Here the question is which of 15 crystals that contain arsenic gives a bulk modulus of 184 GPa. A deviation of 5 GPa is allowed. The bulk modulus is calculated candidate by candidate, using PET-OMAD-S in UPET. For each candidate, the volume per atom has already been calculated. The values are collected below.

```
candidate              volume per atom (Å³)
AlAs (P4_2/mnm)                      24.005
Ba2Mg4BiAs3 (Cm)                     28.182
HfMoAs2 (Imm2)                       17.365
Al3SbAsP (P3m1)                      23.918
GaIn2BAs4 (I-4)                      22.354
Al5GaAs2N4 (P3m1)                    13.956
AlGaSbAs (I2_12_12_1)                25.648
Al6AsP5 (Cm)                         20.843
LaRu2As2 (I4/mmm)                    18.308
AlGa2As3 (Cm)                        22.797
LiZnAs (half-Heusler)                16.931
Sc4SbAs3 (Pm-3m)                     21.084
NaSnAs (P6_3mc)                      26.836
CaCd2BiAs (P3m1)                     26.538
V6SiAs (Pm-3)                        12.648
```

The choice is guided by earlier results. In crystals that contain arsenic, the volume per atom and the bulk modulus mostly move in opposite directions. A larger volume per atom points to a lower bulk modulus.

The first candidate is LaRu2As2. Its bulk modulus comes out at 117 GPa.

The value falls short. So the search moves to a smaller volume per atom. Next is V6SiAs, with 12.648 Å³. It yields 186 GPa.

That is close enough to 184 GPa. So this crystal is the answer. It took two runs.